### Matching the density of Au8Sn (I4/mmm) to a target through the share of Au replaced by Ag

We searched for the share of Au replaced by Ag that brings the density of Au8Sn (I4/mmm) to 13.37 g/cm³ within 0.40 g/cm³, using HSE12s in the unnamed plane-wave code. The calculations are limited to 0, 25, 50, 87.5 and 100 %.

First result: 15.40 g/cm³, at 25 %. The value is too high. With only one point, the direction is unclear, so we try 0 %, which gives 17.22 g/cm³. A straight line through the last two runs reaches the target near 53 %. The nearest available setting, 50 %, gives 13.53 g/cm³. The target, 13.37 g/cm³, is met within tolerance, and the search ends.